# Identification of a crystal with a specified density among crystals that contain iodine

Calculations with PBEsol in VASP were run one candidate at a time to find which of 13 crystals that contain iodine gives a density of 5.1 g/cm³ within 0.1 g/cm³.

For all candidates, the mean atomic mass was available beforehand, as listed below.

```
candidate	mean atomic mass (u)
TlPI4 (Cmmm)	123.8
Tl3I2Br (P4/mmm)	157.8
CsRbSnI4Br2 (I-4m2)	111.6
MgScTe2I (P2/m)	90.3
Sr2IN (R-3m)	79.0
LuCuPI (P3m1)	99.1
Sb2SeSI2 (Pmn2_1)	101.4
Cs2LuAgI6 (Fm-3m)	131.0
RbIF2 (R-3m)	62.6
CsNaI2O8 (R-3m)	44.8
Au2P3TeI2 (Pm)	108.5
InTl2I3 (Cmmm)	150.7
InTlI2 (P4/mmm)	143.2
```

The candidates were ordered using a trend found in earlier results for crystals that contain iodine: those with a higher mean atomic mass mostly had a higher density. The initial candidate, CsNaI2O8, yielded a density of 4.1 g/cm³. To bring the value up, a higher mean atomic mass was needed. Sr2IN, at 79.0 u, was calculated and returned 5.0 g/cm³. The requirement was met, and no further crystals were examined.